## The lattice parameter b of Ge2TeS (Cm) as a function of pressure, with a search for a target value

Using PET-MAD-S 1.6 in UPET, I searched for the pressure that gives Ge2TeS (Cm) a lattice parameter b of 3.918 Å, within 0.004 Å. I can give results for 0, 2, 4, 6 and 8 GPa only, since these are the settings at which runs are possible.

The first run, at 0 GPa, gives 3.987 Å.
So far the result is too high, and pressure usually shortens the lattice parameters. I therefore tried 2 GPa next and got 3.966 Å.
Drawing a straight line through the last two results, I expect the target at about 6.6 GPa. At 6 GPa, the nearest setting, I get 3.919 Å.
This falls within the tolerance, so I ended the search.